Out of 12 point defects in crystals that contain molybdenum, one with a change in volume per atom of -0.678 % is sought, within 0.100 %. Each candidate is calculated in turn with r2SCAN+D3(BJ) in VASP 6.6.1.

The table below gives the distance to the site's neighbours of every candidate, taken from earlier calculations.

```
candidate   crystal structure                      defect  mean distance to neighbours (Å)
WMoSe2S2                P-6m2  As-doped, cell of 24 atoms                            2.533
W3MoSeS7                 P3m1                    4.76% Sb                            2.750
W2Mo2Se7S                  Pm  As-doped, cell of 24 atoms                            2.508
TiWMoS6                  P3m1                    4.17% As                            2.531
TiMoSeS3                 P3m1  Bi-doped, cell of 24 atoms                            2.725
NbMoSe3S                 P3m1  As-doped, cell of 36 atoms                            2.549
W3MoTe4Se4                 Pm                      25% Br                            2.609
Mo2TeSeS2                P3m1   P-doped, cell of 24 atoms                            2.437
Nb2WMoS8                 Pmm2                    12.5% Bi                            2.685
NbWMo2Se8                Pmm2  As-doped, cell of 24 atoms                            2.552
Mo2Te3Se                   Pm                    8.33% Bi                            2.842
W2Mo2Se3S5               P3m1  Br-doped, cell of 36 atoms                            2.639
```

Among point defects in crystals that contain molybdenum, a larger distance to the site's neighbours mostly goes with a larger change in volume per atom, according to earlier results. The search uses this as a guide.

First comes Br-doped W2Mo2Se3S5, with a change in volume per atom of 0.000 %.

The result is above the target. A crystal with a smaller distance to the site's neighbours is next, As-doped NbWMo2Se8 at 2.552 Å, and it gives -0.158 %.

That is too high, so the next candidate has a smaller distance to the site's neighbours: As-doped W2Mo2Se7S, with 2.508 Å. It gives -0.948 %.

A straight line through the last two results reaches the target at a distance to the site's neighbours near 2.523 Å. Next is TiWMoS6 with 4.17% As, closest at 2.531 Å, which gives -0.352 %.

The search ends without a match. Based on the results so far and the rule that guided the search, the wanted crystal should have a distance to the site's neighbours between 2.508 Å and 2.531 Å. None of the untried candidates falls in that range. The closest result was that of As-doped W2Mo2Se7S, at -0.948 %.